### Selecting from films with (100) faces by net spin moment per atom

Which of 12 films with (100) faces has a net spin moment per atom of 0.105 μB? A deviation of up to 0.020 μB is accepted. The net spin moment per atom is computed with PBEsol in the unnamed code, for one crystal after another.

Each candidate has a density of states near the Fermi level from earlier calculations. These values are collected in the following table.

| candidate | crystal structure | film | DOS within 0.2 eV of the Fermi level (states/eV per atom) |
|---|---|---|---|
| Sr2NbRuO6(100) | I4/m | 8.4 Å | 0.361 |
| Nd2CuO4(100) | I4/mmm | 5.8 Å | 1.283 |
| Mn4BP3(100) | – | 10 Å, B at the surface | 0.632 |
| VMnO4(100) | Cmmm | 12.6 Å | 0.481 |
| Li10V3Cr2Al5O20(100) | – | 10 Å, Cr at the surface | 0.283 |
| CoCu2(100) | C2/m | 18.4 Å | 0.985 |
| Co3PdRu3Si3Ge2(100) | – | 14 Å, Pd at the surface | 0.778 |
| Fe2B(100) | I4/mcm | 10.0 Å | 0.856 |
| MnCo2WP2(100) | Pmn2_1 | 3.5 Å | 0.832 |
| Ti3Cr2N5(100) | C2/m | 12.8 Å | 0.402 |
| Ba2CoAg2Se2O2(100) | I4/mmm | 4.0 Å | 0.360 |
| MnCoTeC(100) | Pmn2_1 | 8.8 Å | 0.754 |

For films with (100) faces, earlier results show a trend. Where the density of states near the Fermi level is higher, the net spin moment per atom is mostly larger. The choice of candidates follows this trend.

The search begins with MnCo2WP2(100), which gives a net spin moment per atom of 0.582 μB.

This result is too high. The next candidate therefore has a lower density of states near the Fermi level. It is Sr2NbRuO6(100), with a density of states near the Fermi level of 0.361 states/eV per atom. Its result is 0.101 μB.

The sought crystal has been found. No further candidates are checked.